We searched for the strain along [010] under uniaxial stress that gave Ba4Ti3O10 (Cmce) a mean nearest-neighbour distance of 2.140 Å, within 0.001 Å. The calculations used MACE-MPA-0 in MACE. Runs were possible only at -2.4, -1.2, 0, +1.2 and +2.4 %.

The first run was at 0 %. It gave 2.144 Å. The value lay above the target. One run could not tell us which way to move. At −2.4 %, we got 2.149 Å. We drew a straight line through the last two results. It hit the target near +1.9 %. We ran the closest setting, +2.4 %, and got 2.137 Å. From the last two runs, a straight line gave about +1.2 %. We took +1.2 %, the closest available. It gave 2.140 Å. That fell within the tolerance. No further run was needed.

The runs were as follows, in order.

| strain (%) | mean nearest-neighbour distance (Å) |
|---|---|
| 0 | 2.144 |
| −2.4 | 2.149 |
| 2.4 | 2.137 |
| 1.2 | 2.140 |